Biaxial strain in the (110) plane and the mean nearest-neighbour distance of In2AsP (P-4m2)

We seek the biaxial strain in the (110) plane for which the calculated mean nearest-neighbour distance of In2AsP (P-4m2) equals 2.5658 Å within 0.0009 Å. All runs use LDA in SIESTA. Only the settings -0.8, 0, +0.8 and +1.6 % can be computed.

At +1.6 %, the starting point, the result is 2.5784 Å. The current value is too high, and stretching a crystal usually moves its atoms apart. Accordingly, +0.8 % is chosen next. It gives 2.5721 Å. A linear estimate gives about 0.00 %. The next run uses the nearest available setting, 0 %, and yields 2.5660 Å. The result lies within the tolerance of the target value, and the search stops after three runs.